For AgBiP2Se6 (single layer), the biaxial strain in its plane is sought at which the mean nearest-neighbour distance equals 2.3406 Å within a tolerance of 0.0020 Å. The calculations are done with PBE in the unnamed code. Only the settings -3, -1.5, 0, +1.5 and +3 % are available for the runs.

A first run is made at 0 %. It gives 2.3477 Å. The current value is too high. It is known that stretching a crystal usually moves its atoms apart, so the search continues with -1.5 %, which yields 2.3397 Å. The result agrees with the target of 2.3406 Å within the tolerance, so the search is complete after two runs. Interpolated between the runs, the value 2.3406 Å itself lies at about -1.33 %.